Which of these 12 crystals that contain yttrium has a maximum zone-centre phonon frequency without LO shift of 457 cm⁻¹, to within 30 cm⁻¹? We work through them one at a time with MACE-MPA-0 in MACE 0.3.16.

Each candidate's mean atomic mass is known in advance and given below.

```
candidate,structure,mean atomic mass (u)
YNbC2,R-3m,51
LiYCu4,F-43m,58
Y2Pt2SbAs,R3m,127
SrYPd4C4,F222,65
Y2AsPO8,I-42d,34
YInB2N4,Cm,35
Y2MgSnO6,P4/mmm,42
YOs4P12,Im-3,72
YTlPdO4,I4mm,66
Y2ScInN4,Cm,49
YMn2Ge2C,P4/mmm,59
LaY2Al3O9,Cm,36
```

Among crystals that contain yttrium, a higher mean atomic mass mostly goes with a lower maximum zone-centre phonon frequency without LO shift, according to earlier results. This tells us where to look first.

For YInB2N4, the first candidate, the maximum zone-centre phonon frequency without LO shift is 1222 cm⁻¹. The result is above the target. We move to a higher mean atomic mass and pick YOs4P12 (72 u), which gives 430 cm⁻¹. This is close enough to the target of 457 cm⁻¹, and the search ends with this crystal after two runs.